We have 8 crystals that contain sodium and want the one whose band gap is 3.0 eV, give or take 0.1 eV. Each candidate is calculated separately with LDA in VASP. Here are the candidates with their mean atomic mass, which is known beforehand.

| candidate | mean atomic mass (u) |
|---|---|
| NaGa4 (I4/mmm) | 60.4 |
| Na2S (antifluorite) | 26.0 |
| K3Na (Fm-3m) | 35.1 |
| NaCl (rock salt) | 29.2 |
| Na3SeI (Pm-3m) | 55.0 |
| NaH (R-3m) | 12.0 |
| NaAg (rock salt) | 65.4 |
| NaHg3 (Fm-3m) | 156.2 |

For crystals that contain sodium, previous results suggest that the mean atomic mass and the band gap tend to move in opposite directions. So a candidate with a higher mean atomic mass is likely to have a smaller band gap. The first candidate is NaGa4, and its band gap comes out at 0.0 eV. The result is below the target, so I moved to a crystal with a lower mean atomic mass, namely NaH (12.0 u). That gives 3.1 eV. So this crystal is the one, found after two runs.